### Search among crystals of space group P4/mmm for a target minimum direct gap

Among 10 crystals of space group P4/mmm, we looked for a minimum direct gap of 3.9 eV to within 0.1 eV, calculating one candidate at a time with PBE in VASP. Earlier calculations had given the formation energy for every candidate, as shown in the following table.

| candidate | formation energy (eV/atom) |
|---|---|
| Mg2HfTiO6 | −2.5617 |
| CsLiCdF4 | −2.3375 |
| CsRbSn2Br6 | −1.2874 |
| BaSc2HfO6 | −2.8668 |
| InAlN2 | −0.1715 |
| Sr3Ti2SnO9 | −2.8243 |
| BaZr2PbO6 | −2.8776 |
| HfSnO4 | −2.4036 |
| Ba2SrHf3O9 | −3.3790 |
| La2LuScO6 | −3.2750 |

We used a trend from earlier results for crystals of space group P4/mmm: those with a higher formation energy mostly have a smaller minimum direct gap.

A first calculation for La2LuScO6 gave 2.3 eV. This was too low, so a crystal with a lower formation energy came next: Ba2SrHf3O9, whose formation energy is −3.3790 eV/atom. It gave 3.9 eV. The result was within the tolerance, and the search ended with this crystal.